Among 11 silver-doped crystals, one with a change in volume per atom of -0.955 %, within 0.090 %, is sought. Calculations use PET-MAD-S 1.6 in UPET, for one candidate at a time. Earlier calculations provide the distance to the site's neighbours for each candidate, as listed in the table.

| candidate | crystal structure | defect | mean distance to neighbours (Å) |
|---|---|---|---|
| ZnSiAs2 | R3m | Ag-doped, cell of 28 atoms | 2.4901 |
| MgAl7 | R-3m | Ag-doped, cell of 32 atoms | 2.9059 |
| Au2Bi | cubic Laves | Ag-doped, cell of 24 atoms | 3.2936 |
| Nb2Cd3P4 | P-43m | Ag-doped, cell of 36 atoms | 2.4672 |
| In | bcc | Ag-doped, cell of 32 atoms | 3.0236 |
| SrTiO3 | cubic perovskite | Ag-doped, cell of 40 atoms | 2.8000 |
| Mg4P2Se | P4/mmm | Ag-doped, cell of 28 atoms | 2.7529 |
| MgHgTe2 | R3m | Ag-doped, cell of 28 atoms | 2.7750 |
| Mg5Zn | P2/m | Ag-doped, cell of 24 atoms | 3.0503 |
| Ir3Mo | P6_3/mmc | Ag-doped, cell of 24 atoms | 2.7705 |
| TiAl3Cu | P3m1 | Ag-doped, cell of 30 atoms | 2.7416 |

In earlier results for silver-doped crystals, the distance to the site's neighbours and the change in volume per atom mostly move in opposite directions. A larger distance to the site's neighbours thus points to a smaller change in volume per atom. This guides the choice.

1. For Ag-doped Nb2Cd3P4, the first candidate, the change in volume per atom is -0.575 %.
2. The value exceeds the target. A larger distance to the site's neighbours is called for. Ag-doped ZnSiAs2 has 2.4901 Å and gives 0.897 %.
3. The calculation for Ag-doped ZnSiAs2 moved away from the target. So the rule based on the distance to the site's neighbours does not always hold. The search proceeds. Since the result is too high, Ag-doped MgAl7 comes next. Its distance to the site's neighbours of 2.9059 Å is larger. The calculation gives -0.986 %.

This meets the target of -0.955 %, so the search ends here.